# Comparing crystals that contain aluminium against a target minimum direct gap

The question is which of 14 crystals that contain aluminium has a minimum direct gap of 0.844 eV, within 0.100 eV. To answer it, the minimum direct gap is calculated with r2SCAN in VASP 6.6.1, one candidate after the other. The structures used here come from an earlier relaxation with PBE. The candidates and their known values of the mean atomic mass are given below.

```
candidate   structure  mean atomic mass (u)
ScAlBi2O6      P4/mmm                  58.6
La2LuAlO6      P4/mmm                  57.6
Sc3AlGa2N6       P3m1                  32.1
Ga3AlAs4         Amm2                  67.0
LaTa2AlO8          P2                  54.6
AlGaIn2Sb4       Fmm2                 101.7
Al3InN4            Cm                  31.5
ZrAl2PbO6         R32                  44.8
Al6InAs6P        Imm2                  54.1
LaAl2SbO6         R32                  41.1
SrAl2SnO6        Imm2                  35.6
ZnAl2O4        spinel                  26.2
AlGa3In2P6         Cm                  54.3
AlGaCu2O4       P-6m2                  36.0
```

Within crystals that contain aluminium, those with a higher mean atomic mass have mostly shown a smaller minimum direct gap in earlier results, and this guides the search.

1. The first candidate is ZrAl2PbO6, and its minimum direct gap comes out as 3.184 eV.
2. Too high. A higher mean atomic mass should help, so Ga3AlAs4 (67.0 u) comes next and yields 0.837 eV.

The result is close enough to 0.844 eV, so this crystal is the one the search was looking for.